Selecting from crystals that contain mercury on the basis of minimum direct gap

One at a time, 10 crystals that contain mercury are calculated with GLLB-SC in GPAW until one shows a minimum direct gap of 3.953 eV, within 0.100 eV. The crystal structures had been relaxed with r2SCAN+D3(BJ) before these calculations. The following table gives the known mean atomic mass of each candidate.

\begin{tabular}{lr}
\hline
candidate & mean atomic mass (u) \\
\hline
HgF (I4/mmm) & 110 \\
HgCl (I4/mmm) & 118 \\
HgBr (I4/mmm) & 140 \\
Hg2TeO3 (Pma2) & 96 \\
Hg3Bi2S2Cl8 (C2/m) & 91 \\
HgSnSe2 (R3m) & 119 \\
HgI2 (P4\_2/nmc) & 151 \\
HgPbTe2 (R3m) & 166 \\
Hg3AsSe3SI (P6\_3mc) & 119 \\
HgI (I4/mmm) & 164 \\
\hline
\end{tabular}

Among crystals that contain mercury, a higher mean atomic mass has mostly gone with a smaller minimum direct gap in earlier results, and this guides the search. First comes HgI, with a minimum direct gap of 2.641 eV. With the result below the target, HgBr is chosen for its lower mean atomic mass of 140 u. It gives 3.531 eV. The value falls short, so the choice falls on a lower mean atomic mass: HgSnSe2 (119 u) yields 0.792 eV. Against expectation, HgSnSe2 led away from the target, so factors besides the mean atomic mass matter. The search continues nonetheless. Since the result is too low, the next candidate has a lower mean atomic mass. This is Hg3Bi2S2Cl8, at 91 u, and it gives 4.903 eV. Taking a straight line through the last two results, a mean atomic mass of about 97 u should meet the target. This makes Hg2TeO3, at 96 u, the next choice, and it gives 3.986 eV. Since this is within the tolerance of the target value, this crystal is the one that was looked for, found after five runs.